Using rVV10 in VASP, candidates among 11 elemental crystals are calculated one by one until one has a density of states near the Fermi level within 0.050 states/eV per atom of 0.432 states/eV per atom.

The volume per atom of each candidate is known from earlier calculations:

<table>
<tr><th>candidate</th><th>structure</th><th>volume per atom (Å³)</th></tr>
<tr><td>Ag</td><td>hcp</td><td>18.199</td></tr>
<tr><td>Tc</td><td>fcc</td><td>14.875</td></tr>
<tr><td>Ag</td><td>C2/m</td><td>18.145</td></tr>
<tr><td>Fe</td><td>bcc</td><td>11.446</td></tr>
<tr><td>Li</td><td>fcc</td><td>19.608</td></tr>
<tr><td>Sn</td><td>diamond</td><td>37.428</td></tr>
<tr><td>Al</td><td>hcp</td><td>16.478</td></tr>
<tr><td>Pt</td><td>fcc</td><td>16.276</td></tr>
<tr><td>Rh</td><td>fcc</td><td>14.463</td></tr>
<tr><td>Na</td><td>bcc</td><td>34.736</td></tr>
<tr><td>Ir</td><td>fcc</td><td>15.063</td></tr>
</table>

Guide for the choice: in earlier results for elemental crystals, the density of states near the Fermi level is mostly lower where the volume per atom is larger.

First comes Rh. Its density of states near the Fermi level is 1.445 states/eV per atom.

To bring the value down, Sn is taken next, since its volume per atom is larger (37.428 Å³). The result is 0.117 states/eV per atom.

From the last two results, a linear estimate points to a volume per atom of about 31.981 Å³. Of the remaining crystals, Na, at 34.736 Å³, is nearest. It gives 0.443 states/eV per atom.

This is the crystal that was looked for, so the search ends here.